Calculations with PET-OMAD-S in UPET are used to search 9 crystals that contain calcium for one with an elastic constant C13 of 41 GPa, within 2 GPa. Only one candidate is calculated at a time.

The table below lists the volume per atom of the candidates, taken from earlier calculations.

| candidate | volume per atom (Å³) |
|---|---|
| CaRh2Ge2 (I4/mmm) | 17.483 |
| CaTiO3 (R-3) | 11.914 |
| Ca4P2O (I4/mmm) | 21.073 |
| K2Ba3SrCa2 (R3m) | 55.571 |
| CaMg10Cd (P6/mmm) | 25.425 |
| CaMg2SbAs (P-3m1) | 25.272 |
| CaHfAu2Sn4 (P4/mmm) | 21.598 |
| CaMg2N2 (P-3m1) | 13.041 |
| Ca3Zn2CdSe3S3 (P31m) | 27.192 |

Among crystals that contain calcium, a larger volume per atom has mostly been found to go with a lower elastic constant C13. The choice of candidates is guided accordingly.

The first candidate is K2Ba3SrCa2, and its elastic constant C13 is found to be 8 GPa. A value below the target calls for a crystal with a smaller volume per atom. The choice falls on Ca3Zn2CdSe3S3 (27.192 Å³), which yields 42 GPa. This crystal meets the target within the tolerance, and no further candidates are examined after two runs.